## Which share of Fe replaced by Al gives Fe2CoNi (P4/mmm) the net spin moment per atom we want?

At which share of Fe replaced by Al does the net spin moment per atom of Fe2CoNi (P4/mmm) reach 1.7 μB, within 0.1 μB? I answer this with revPBE calculations in SIESTA. I took crystal structures that had already been relaxed with PBEsol. Runs are available at 0, 25, 50 and 75 % and at no other setting.

The first calculation is at 75 %. It gives 0.6 μB. Because the first setting was already the last one available in its direction, a value that is too low leaves me with one side to search. I pick 25 % and obtain 1.5 μB. The last step went the right way but not far enough, so I go further, to 0 %. This gives 2.0 μB. Neither 0 % nor 25 % gives a result within the tolerance, although they are neighbours and 1.7 μB lies between their results. There is no setting in between to try. The closest is 25 %, at 1.5 μB, and a straight line between the two results suggests about 15 %.